To determine which of 10 crystals of space group Imm2 that contain oxygen has a band gap of 3.43 eV (tolerance 0.10 eV), successive PBE calculations were performed in GPAW 26.7.0, one candidate at a time.

Prior calculations have established the volume per atom of all the candidates, and we summarise them as follows.

| candidate | volume per atom (Å³) |
|---|---|
| ZrTi2GeO8 | 11.1 |
| ScAl2InO6 | 10.1 |
| SrZrAl2O6 | 10.7 |
| Sr2RuS2O2 | 18.5 |
| BaTi2PbO6 | 13.3 |
| Sr2PtS2O2 | 19.2 |
| CaHfAl2O6 | 10.3 |
| NbVO4 | 18.1 |
| BaSrZr2O6 | 14.6 |
| HfAl2PbO6 | 10.9 |

In previous work on crystals of space group Imm2 that contain oxygen, crystals with a larger volume per atom were found for the most part to have a smaller band gap. This observation informed the order in which candidates were examined.

For the first candidate, Sr2RuS2O2, the calculation gave 0.00 eV.

The result lies below the target. The next candidate, SrZrAl2O6, has a smaller volume per atom (10.7 Å³) and gave 3.52 eV.

This crystal thus satisfies the target of 3.43 eV and concludes the search.